## Matching a desired formation energy within a set of crystals that contain hafnium

This search goes through 13 crystals that contain hafnium to find one with a formation energy of −3.1598 eV/atom within 0.1000 eV/atom. The calculations use r2SCAN in VASP 6.6.1, one crystal at a time.

For each candidate, the mean nearest-neighbour distance is already known from previous calculations. The values are:

```
candidate,mean nearest-neighbour distance (Å)
HfTiSe4 (I4_1/amd),2.404
ZrHfTi2Si2Ge2 (Pm),2.574
Hf3GaN2 (Immm),2.259
ZrHfSN2 (Cm),2.217
HfMoCN (P-6),2.097
HfSiO4 (P321),1.745
Mg2ZrHfO6 (P4/mmm),2.189
Zr3HfCN3 (R3m),2.277
Hf4Ni7Ge6 (Im-3m),2.516
ZrHfTe2Se2 (P2/m),2.748
Ba3HfSnO7 (I4mm),2.238
Ca3Hf3Si2C2 (P-4m2),2.443
ZrHfMo2Si2 (Pmc2_1),2.588
```

Since earlier results for crystals that contain hafnium show that a larger mean nearest-neighbour distance mostly goes with a higher formation energy, the mean nearest-neighbour distance serves as a guide in this search.

1. We start with HfTiSe4, which gives −1.0973 eV/atom.
2. The result lies above the target. We therefore move to a smaller mean nearest-neighbour distance and calculate HfSiO4 (1.745 Å), which yields −3.2444 eV/atom.

Since this is within the tolerance of the target, no further crystals need to be examined.